This entry searches 15 crystals that contain sodium for a minimum direct gap of 4.389 eV, allowing a deviation of 0.200 eV. Each candidate is calculated separately with HSE06 in the unnamed plane-wave code. All structures used here were first relaxed with r2SCAN.

The mean atomic mass is already known for each candidate and is listed below:

```
candidate   structure  mean atomic mass (u)
Na2Cu4S3         C2/m                    44
BaNa2SiSe4      I-42m                    66
NaPN2           I-42d                    20
Na2BeSnS4         I-4                    38
NaGaSnS4          I-4                    49
NaTi2BiO6          R3                    42
NaBiO2           R-3m                    66
NaNbO3           P4mm                    33
NaCoO2           R-3m                    28
NaGa2CuTe4      I-42m                    92
Na3Y2ScO6        C2/m                    32
NaSrIn3P4       P-43m                    64
BaNa2SiS4       I-42m                    42
NaAlS2          I-42d                    29
BaNa2SiTe4      I-42m                    90
```

The choice follows a trend seen in earlier results for crystals that contain sodium, in which a higher mean atomic mass mostly goes with a smaller minimum direct gap. The first calculation concerns NaGaSnS4, and the result is 3.480 eV. As the result falls short of the target, the next candidate should have a lower mean atomic mass. Na2BeSnS4, with 38 u, gives 3.446 eV. This runs counter to the guiding tendency: Na2BeSnS4 is further from the target than before. The mean atomic mass accounts for the result only in part, and the search continues. As the result falls short of the target, the next candidate should have a lower mean atomic mass. NaCoO2, with 28 u, gives 4.305 eV. Since this result is within the tolerance, the crystal in question is the one looked for.